Using GFN1-xTB in tblite, we calculate the shear modulus of 12 crystals that contain arsenic one at a time until one comes to 24.4 GPa, within 0.6 GPa. We already have the volume per atom for each candidate from previous calculations:

| candidate | structure | volume per atom (Å³) |
|---|---|---|
| Al7As5P2 | R3m | 21.54 |
| Al2Ga4SbAs3P2 | Cm | 23.41 |
| Al4GaAs4P | R3m | 21.99 |
| Al3AsP2 | Cmc2_1 | 21.41 |
| Al2Ga5SbAs6 | R3m | 24.02 |
| AlGa2In2As4P | Cm | 23.72 |
| Ga2InAs3 | P6_3mc | 24.51 |
| Ga3AsP2 | Imm2 | 22.93 |
| Al3Ga2BAs6 | P31m | 20.66 |
| Al3Ga3AsP5 | Pmm2 | 22.03 |
| B4SbAs2P | P-42m | 13.60 |
| GaInAs2 | P3m1 | 25.22 |

Earlier results for crystals that contain arsenic show that those with a larger volume per atom mostly have a lower shear modulus. This guides the choice of the next candidate.

For the first candidate, Al7As5P2, the calculation gives 30.6 GPa.

Too high. The next candidate, Al3Ga3AsP5, has a larger volume per atom (22.03 Å³) and gives 33.8 GPa.

Here the rule of thumb fails, since Al3Ga3AsP5 moves the result away from the target. We bear in mind that the volume per atom is not all that counts and continue. To bring the value down, we pick Al2Ga4SbAs3P2, whose volume per atom of 23.41 Å³ is larger. This yields 29.2 GPa.

A linear estimate based on the last two results suggests a volume per atom of about 24.85 Å³. We therefore calculate Ga2InAs3, whose volume per atom of 24.51 Å³ is the nearest remaining, and find 24.7 GPa.

That matches 24.4 GPa within the tolerance, so this crystal is the one sought, found after four runs.